### Determination of the share of Sb replaced by As yielding a specified volume per atom for Li3Sb (P6_3/mmc)

For Li3Sb (P6_3/mmc), the share of Sb replaced by As that brings the volume per atom to 19.3 Å³ within 0.2 Å³ was sought through calculations with PBEsol in GPAW. Results can be obtained at 0, 33.3, 50, 83.3 and 100 %, and at no other settings.

The calculation at 50 %, the first of the series, gave 17.7 Å³. As the value was too low and the direction of change was not yet known, a second run was made at 100 %. It gave 16.0 Å³.

A straight line through the last two runs reaches the target at about 3 %. The nearest available setting, 0 %, gave 19.4 Å³. The search was concluded at 0 %, where 19.4 Å³ meets the target, after three runs.